Searching crystals that contain scandium for a target formation energy

Using optB88-vdW in SIESTA, we look through 15 crystals that contain scandium one by one for a formation energy of -0.833 eV/atom, within 0.100 eV/atom.

The volume per atom of each candidate is already known from earlier calculations and is listed below.

```
candidate,volume per atom (Å³)
ScSbTe2Se (R3m),29.47
ScIn3O6 (R3),13.03
KScZr2O6 (P4/mmm),13.68
Sc4Ge2Te5Se3 (R3m),29.68
ScV2BrN2 (P-6m2),13.22
ScTi2CuO6 (I-42m),10.67
ScSiO (R-3m),14.87
YScO3 (C2/m),12.51
ScAg2 (I4/mmm),18.77
YScIr4 (F-43m),17.53
ScVSi2 (Pmn2_1),15.67
Sc5InSbN5 (P3m1),16.88
YScAl2O6 (P-3m1),11.32
Sc2GaInO6 (R3),11.79
ScGaN2 (R-3m),10.70
```

In earlier work on crystals that contain scandium, the formation energy has generally been higher where the volume per atom is larger, so we pick candidates with that in mind. For ScGaN2, the first candidate, the calculated formation energy is -1.323 eV/atom. This is below the target, so we move to a crystal with a larger volume per atom, namely ScIn3O6 (13.03 Å³), which gives -2.290 eV/atom. The result for ScIn3O6 has moved away from the target, against the rule of thumb, so the volume per atom is clearly not all that counts. The search continues. Since the value is too low, a crystal with a larger volume per atom comes next. That is ScAg2, at 18.77 Å³, and it yields -0.345 eV/atom. The linear estimate from the last two results is a volume per atom of about 17.33 Å³. The closest remaining candidate is YScIr4, at 17.53 Å³, which gives -0.844 eV/atom. This is within tolerance. The answer is YScIr4, with a value of -0.844 eV/atom, found after four runs.